## Target minimum optical phonon frequency search across crystals of space group P2/m

We go through 11 crystals of space group P2/m one at a time, computing the minimum optical phonon frequency with PBE in GPAW, until one lands within 4.00 cm⁻¹ of 94.19 cm⁻¹.

For each candidate, the volume per atom is already known from earlier calculations. The table collects these values.

```
candidate  volume per atom (Å³)
Cs5RbI6                    50.0
CaCuF3                     18.1
Cs5RbBr6                   41.5
K6BrCl5                    32.9
CaGa2C2                    15.3
Na5AgF6                    13.5
CdCuF3                     17.4
ZrW2Mo                     17.1
AlNiCu2                    12.2
Cs5RbCl6                   36.1
SrCuF3                     21.5
```

Within crystals of space group P2/m, earlier results show that a larger volume per atom mostly means a lower minimum optical phonon frequency. The search relies on this rule for these crystals only.

The calculation for Na5AgF6, our first pick, gives 66.61 cm⁻¹. That is too low, so we move to a crystal with a smaller volume per atom: AlNiCu2, at 12.2 Å³. It gives 91.67 cm⁻¹. This crystal fits 94.19 cm⁻¹, so the search closes after two runs.